**Adjustment of strain along [001] under uniaxial stress to a target minimum direct gap in GaP (zinc blende)**

The question is at which strain along [001] under uniaxial stress the minimum direct gap of GaP (zinc blende) reaches 2.927 eV, within 0.020 eV. It is answered by calculations with GLLB-SC in GPAW. Before these calculations, the structures were relaxed with PBEsol. At settings other than 0, +1.2, +2.4 and +3.6 %, no runs could be done.

The first run, at 0 %, gives 3.039 eV.

Since the search began at an end of the range and the result there is too high, only one side of the range is left to examine. The calculation at +2.4 % gives 2.837 eV.

Drawing a straight line through the two most recent results gives an estimate of about +1.3 %. At the nearest available setting, +1.2 %, the value is 2.941 eV.

The result therefore agrees with the target of 2.927 eV within the tolerance, and no further run is needed.

For reference, the complete sequence of runs is given below.

| strain (%) | minimum direct gap (eV) |
|---|---|
| 0 | 3.039 |
| 2.4 | 2.837 |
| 1.2 | 2.941 |